Wanted is the pressure at which the lattice parameter a of HfS2 (CdI2 type) comes to 3.582 Å, give or take 0.005 Å. The answer comes from calculations with r2SCAN+rVV10 in VASP 6.6.1. Runs are possible only at 0, 2, 4 and 8 GPa.

The first run, at 0 GPa, gives 3.624 Å. So far the value is too high. It is known that pressure usually shortens the lattice parameters. This points to 4 GPa as the next setting. The result is 3.570 Å. The runs at 0 GPa and 4 GPa bracket the target. The next run is at 2 GPa, which lies between the two. It gives 3.595 Å. The settings 2 GPa and 4 GPa are neighbours. The target 3.582 Å lies between their results. Neither result is within the tolerance. The closest is 4 GPa, with 3.570 Å. A straight line between the two results reaches 3.582 Å at about 3.0 GPa.

All runs are listed below in the order they were made.

```json
[
  {"pressure (GPa)": 0, "a (Å)": 3.624},
  {"pressure (GPa)": 4, "a (Å)": 3.570},
  {"pressure (GPa)": 2, "a (Å)": 3.595}
]
```